**Finding the share of Ga replaced by Al that gives Ga3InO6 (R3) a desired density**

The question addressed here is at which share of Ga replaced by Al the density of Ga3InO6 (R3) reaches 5.265 g/cm³, within 0.080 g/cm³, and it is answered by LDA calculations in VASP. Calculations are available only at 0, 33.3, 66.7 and 100 %, so the answer can be given only in terms of these settings.

At 0 %, the initial run produces 6.877 g/cm³.
The opening run used a setting at the limit of the range, and its value turned out to be too high. This left only one side of the range open, so the search moved on to 33.3 %, where the value was 6.335 g/cm³.
The last two runs, joined by a straight line, suggest that the target lies at about 99 %. The next run therefore uses 100 %, the nearest setting available, and gives 5.234 g/cm³.
With this value inside the tolerance, the search is complete, having taken three runs in total.

The complete sequence of runs set out above is given in the table below, from the first calculation to the last.

\begin{tabular}{lr}
\hline
share replaced (\%) & density (g/cm³) \\
\hline
0 & 6.877 \\
33.3 & 6.335 \\
100 & 5.234 \\
\hline
\end{tabular}